**Crystals of space group Pm-3m screened for a target mean nearest-neighbour distance**

This search covers 13 crystals of space group Pm-3m. The goal is a mean nearest-neighbour distance of 2.207 Å, within 0.040 Å. Candidates are calculated one at a time with PBE in VASP 6.6.1. For all candidates, the mean atomic mass is known in advance. It is listed below.

| candidate | mean atomic mass (u) |
|---|---|
| Sc3TiN4 | 29.85 |
| Y3InC | 78.71 |
| Pd4C | 87.54 |
| CaZr8Pb7O24 | 65.11 |
| La3GaBr3 | 103.74 |
| Li12AgHg3 | 49.56 |
| Y4P3N | 57.82 |
| Sr3PbO | 97.21 |
| V4CN3 | 32.23 |
| Pb4Te3Se | 161.32 |
| GdB6 | 31.73 |
| MgCd3S4 | 61.22 |
| BaCd3S4 | 75.35 |

We know something about crystals of space group Pm-3m from earlier results. Their mean atomic mass and mean nearest-neighbour distance mostly rise together. So a candidate with a higher mean atomic mass likely has a larger mean nearest-neighbour distance. We begin with Pb4Te3Se, which gives 3.246 Å. The result is above the target. The next candidate should have a lower mean atomic mass. We take BaCd3S4, whose mean atomic mass is 75.35 u. It gives 2.914 Å. Too high. We move to a lower mean atomic mass and choose Sc3TiN4 (29.85 u). The result is 2.222 Å. The value agrees with 2.207 Å within the tolerance. So this crystal is the one we wanted.